The pressure giving ZrZnH6 (R-3m) a mean nearest-neighbour distance of 1.82 Å (within 0.01 Å) is sought. Each run uses PBEsol in VASP 6.6.1. Runs are available only at 0, 5, 10 and 20 GPa.

First run at 0 GPa gives 1.87 Å. Value so far is too high. Since pressure usually brings the atoms closer together, the next setting is 5 GPa, which gives 1.86 Å.

From a linear fit to the last two runs, target near 25.0 GPa. Closest setting 20 GPa gives 1.82 Å. This is within the tolerance around the target of 1.82 Å, so the search ends here after three runs.